This search covers 12 sulfur-doped crystals. The goal is a maximum gap near the Fermi level of 2.310 eV, within 0.100 eV. Candidates are calculated one at a time with r2SCAN+rVV10 in the unnamed plane-wave code. We start from known values. The table shows the change in volume per atom of each candidate, taken from earlier calculations.

```
candidate,crystal structure,defect,change in volume (%)
BaCd2P2,P-3m1,"S-doped, cell of 30 atoms",0.4
WMoTe2Se2,P3m1,"S-doped, cell of 36 atoms",-0.5
GaAlAs2,Pmn2_1,"S-doped, cell of 32 atoms",-0.2
Ca2SiO4,I4/mmm,"S-doped, cell of 35 atoms",6.0
Si,Cmcm,"S-doped, cell of 60 atoms",0.0
Si2Ge3SnN8,Pm,"S-doped, cell of 28 atoms",4.4
CdGeP2,I-42d,"S-doped, cell of 32 atoms",0.7
Te6Br2O11,Cmcm,"S-doped, cell of 38 atoms",-0.6
BaGeB2O6,R-3,"S-doped, cell of 40 atoms",3.2
Al3As2P,P3m1,"S-doped, cell of 24 atoms",-0.5
TiAl2O5,Cmcm,"S-doped, cell of 48 atoms",4.3
CaV2O6,C2/m,"S-doped, cell of 54 atoms",3.7
```

Among sulfur-doped crystals, a larger change in volume per atom mostly goes with a larger maximum gap near the Fermi level. This is known from earlier results. It guides the choice of candidates.

The first calculation is for S-doped WMoTe2Se2. It gives 0.536 eV.

This is too low. So we pick a crystal with a larger change in volume per atom: S-doped CaV2O6, with 3.7 %. It gives 2.281 eV.

The result is close enough to the target. This crystal is the answer.